# Using share of In replaced by Al to steer In2O3 (Pbcn) toward a chosen band gap

We look for the share of In replaced by Al that brings the band gap of In2O3 (Pbcn) to 4.167 eV, within 0.200 eV, calculating each setting with HSE06@PBE in GPAW 26.7.0. Before these calculations, the structures were relaxed with PBE. Only the settings 0, 37.5, 62.5, 75 and 100 % are available, so the search is limited to these values.

First setting: 75 %. Result: 4.956 eV. Too high so far. To learn which way to move, we add a run at 37.5 %, which gives 3.208 eV. The linear estimate from the last two runs puts the target near 58 %. We run at 62.5 %, the closest setting available, and get 4.271 eV. The value lies within the tolerance of the target, so no further runs are needed.